# Maximum atomic spin moment of crystals of space group P3m1: selection of a candidate

Which of 10 crystals of space group P3m1 has a maximum atomic spin moment of 0.70 μB, within 0.09 μB? Candidates are calculated one at a time with PBE in Quantum ESPRESSO. Earlier calculations provide the mean nearest-neighbour distance for all candidates, as listed below.

```
candidate   mean nearest-neighbour distance (Å)
CoCuPt                                   2.5676
YTiO3                                    2.1272
MnCo9PdPt                                2.5415
TiCr4CN4                                 2.0333
TiV4CN4                                  2.0697
VSi5C6                                   1.8985
Ti2Mo2CN3                                2.1600
BaSrReSnO6                               2.1010
BaSrMnSnO6                               2.1064
Co2AgIr                                  2.5321
```

For crystals of space group P3m1, earlier results indicate that the maximum atomic spin moment is mostly larger when the mean nearest-neighbour distance is larger. This rule guided the next choice. The first candidate is VSi5C6, with a maximum atomic spin moment of 0.53 μB. The result is too low, so a crystal with a larger mean nearest-neighbour distance is chosen next: TiCr4CN4, with 2.0333 Å. It gives 0.30 μB. The rule of thumb fails for TiCr4CN4, whose result is further from the target. So the mean nearest-neighbour distance is not the only relevant quantity. Because the result is too low, YTiO3 is calculated next, as its mean nearest-neighbour distance of 2.1272 Å is larger. It gives 0.70 μB. The search ends here, as this crystal fits the target. In total, three runs were made.